For CsPbBr3 (cubic perovskite), the shear strain between [001] and [110] is sought at which the band gap amounts to 1.92 eV, with a tolerance of 0.01 eV. Calculations with HSE06@PBE in GPAW serve to find it. All calculations were performed on structures that had been relaxed with PBEsol beforehand. The settings open to calculation are restricted to 0, +1.8, +3.6 and +5.4 %.

The first run, at 0 %, gives 1.98 eV. A value that is too high was obtained in the first run, which used the end point of the range of settings. The remaining settings all lie on one side of it, and +3.6 % is taken next. It gives 1.92 eV. The tolerance is thereby met, and no further runs are needed.